## Selection by Fermi velocity from crystals that contain platinum

I ask which of 10 crystals that contain platinum has a Fermi velocity of 10.217 ×10⁵ m/s, within 0.300 ×10⁵ m/s, and calculate the Fermi velocity for one candidate at a time with SOGGA in VASP 6.6.1. From earlier calculations, the candidates have the volumes per atom shown here.

| candidate | volume per atom (Å³) |
|---|---|
| Pt2WMo (P4/mmm) | 14.88 |
| PtRh (P4/nmm) | 14.10 |
| PtSn (NiAs type) | 19.80 |
| PtS (zinc blende) | 18.79 |
| In2Pt (antifluorite) | 21.34 |
| PtRu (P4/nmm) | 14.00 |
| AgPt (P4/nmm) | 15.48 |
| PtPb2 (fluorite) | 24.77 |
| PtS (rock salt) | 15.15 |
| Cd2Pt (antifluorite) | 20.99 |

For crystals that contain platinum, earlier results show that a higher Fermi velocity mostly comes with a larger volume per atom. This guides my choice among the candidates.

Pt2WMo comes first and gives 4.200 ×10⁵ m/s. That is too low, so I turn to a crystal with a larger volume per atom: In2Pt, whose volume per atom is 21.34 Å³. It gives 11.548 ×10⁵ m/s. Drawing a straight line through the two latest results, I expect the target at a volume per atom of roughly 20.17 Å³. Among those left, PtSn, at 19.80 Å³, is nearest, and I obtain 10.493 ×10⁵ m/s. With 10.493 ×10⁵ m/s, PtSn meets the target of 10.217 ×10⁵ m/s. The search took three runs.